### Finding the pressure that gives RbBr (rock salt) a chosen density

Sought: the pressure at which RbBr (rock salt) has a density of 3.636 g/cm³, within 0.040 g/cm³. Calculations with PET-MAD-S 1.6 in UPET. Of all settings, only 0, 0.5, 1 and 2 GPa can be used for runs.

First run at 0 GPa gives 3.289 g/cm³.

The value so far is too low. Since pressure raises the density, the next setting is 0.5 GPa, which gives 3.412 g/cm³.

By a straight line through the last two runs, the target lies at about 1.41 GPa. Run at 1 GPa, the nearest available: 3.520 g/cm³.

A straight line through the last two results points to about 1.54 GPa. The nearest setting, 2 GPa, gives 3.704 g/cm³.

No setting meets the target of 3.636 g/cm³. The neighbouring settings 1 GPa and 2 GPa bracket it, but neither is within tolerance. Closest is 2 GPa with 3.704 g/cm³. A linear interpolation reaches the target at about 1.63 GPa.